### Locating a target maximum zone-centre phonon frequency without LO shift among crystals that contain aluminium

The search covers 15 crystals that contain aluminium, with a maximum zone-centre phonon frequency without LO shift of 749 cm⁻¹, within 20 cm⁻¹, as the aim. One candidate at a time is calculated with LDA in the unnamed plane-wave code.

Earlier calculations give the volume per atom of each candidate, as listed in the table below.

\begin{tabular}{lrr}
\hline
candidate & structure & volume per atom (Å³) \\
\hline
Al3Ag & P-6m2 & 15.85 \\
AlIn3P4 & P-43m & 23.43 \\
AlCo2Mo & Heusler & 11.93 \\
La2AlRuO6 & Fm-3m & 11.06 \\
Al3In & P-6m2 & 18.29 \\
ScAlGa2S6 & R3 & 18.03 \\
Al3GaO6 & R3 & 8.59 \\
AlPt3 & Cu3Au type & 14.26 \\
AlInO3 & R3c & 9.90 \\
ScAlO3 & P6\_3/mmc & 10.02 \\
ScAl2BiO6 & P4/mmm & 9.71 \\
Al2CuRu & Cmmm & 15.32 \\
ScAlGa2Se6 & R3 & 21.12 \\
AlGaBiAs & R3m & 26.45 \\
ScAlGa2O6 & R3 & 9.59 \\
\hline
\end{tabular}

The choice is guided by earlier results for crystals that contain aluminium, in which the maximum zone-centre phonon frequency without LO shift is mostly lower where the volume per atom is larger.

First, ScAlGa2S6 is calculated, giving 380 cm⁻¹.

This result is too low, so a crystal with a smaller volume per atom is taken next: ScAlGa2O6, with a volume per atom of 9.59 Å³. It gives 695 cm⁻¹.

Since the result is too low, Al3GaO6 is taken next, with its smaller volume per atom of 8.59 Å³. It gives 736 cm⁻¹.

With this value inside the tolerance, the search is complete after three runs.